## Identification of a crystal with a target band gap among crystals that contain magnesium

For a set of 13 crystals that contain magnesium, a candidate with a band gap of 0.79 eV, within 0.09 eV, was sought. The calculations were performed with SIESTA 5.4.2 and PBE, one candidate at a time.

Values of the mean nearest-neighbour distance are available from earlier calculations for all candidates and are collected in the following table.

| candidate | mean nearest-neighbour distance (Å) |
|---|---|
| Li4Mg2SnPb (R-3m) | 2.91 |
| MgMoN2 (P6_3/mmc) | 2.14 |
| Mg2CdN2 (P-3m1) | 2.21 |
| Mg4CuAs3 (P-6m2) | 2.69 |
| Mg4Zn3O7 (R3m) | 2.14 |
| MgFeF4 (Cmmm) | 2.04 |
| MgCN2 (R-3m) | 1.50 |
| MgSiSb2 (Pna2_1) | 2.67 |
| Li5Mg3 (Cmmm) | 2.95 |
| Mg2Cd2Te3Se (Fmm2) | 2.73 |
| Mg3Te2Se (P-6m2) | 2.92 |
| MgAlSi (P4/nmm) | 2.65 |
| MgGe2O5 (P-1) | 1.86 |

The choice of the next candidate was based on earlier results for crystals that contain magnesium, according to which a larger mean nearest-neighbour distance is mostly accompanied by a smaller band gap.

1. The first candidate was MgCN2, for which a band gap of 3.60 eV was obtained.
2. The value being above the target, the next candidate was MgAlSi, which has a larger mean nearest-neighbour distance (2.65 Å). It gave 0.00 eV.
3. This result is too low, so a crystal with a smaller mean nearest-neighbour distance was chosen next: Mg2CdN2, whose mean nearest-neighbour distance is 2.21 Å. It gave 0.20 eV.
4. The result lay below the target. Accordingly, a candidate with a smaller mean nearest-neighbour distance was selected, namely MgGe2O5 (1.86 Å), which gave 2.02 eV.
5. Since the value exceeded the target, MgMoN2, with a larger mean nearest-neighbour distance of 2.14 Å, was calculated next, yielding 0.71 eV.

This crystal is therefore the one that was sought, and the search was ended.